For FeNi2Pt (Pmmm), I searched for the biaxial strain in the (001) plane that sets its strain normal to the plane to -1.130 %, within 0.200 %, using EAM in LAMMPS. Only the following settings could be computed: -2.4, -1.2, +1.2 and +2.4 %.

I began with +2.4 %, which gives -1.937 %.

So far the value was too low. It is well established that a crystal that is stretched in a plane usually gets thinner across it, so the next setting to try was +1.2 %, and it gave -1.037 %.

That result lies within the tolerance, so two runs were all it took.

Interpolated between the runs, the point of exactly -1.130 % comes at about +1.32 %.